# Band gap of crystals of space group Cmcm: search for a target value

To identify a crystal with a band gap of 1.31 eV (tolerance 0.20 eV) among 8 crystals of space group Cmcm, candidates were calculated sequentially with rev-vdW-DF2 in CP2K. The calculations were performed on structures previously relaxed with r2SCAN.

Candidates and their known mean atomic masses:

```
candidate	mean atomic mass (u)
Te6Br2O11	57.97
WB	97.33
MgSO4	20.06
Hf3N2O3	76.44
ZrAl2O5	28.15
InI	120.86
CsYHgSe3	109.89
MgAl2Cu	35.45
```

For crystals of space group Cmcm, earlier results indicate that a higher mean atomic mass mostly goes with a smaller band gap. The next candidate is chosen on this basis.

1. MgSO4 is calculated first and gives 5.73 eV.
2. Above target. Next is CsYHgSe3, with a higher mean atomic mass (109.89 u). Result: 1.43 eV.

The result matches the target, which identifies this crystal as the one sought and ends the search.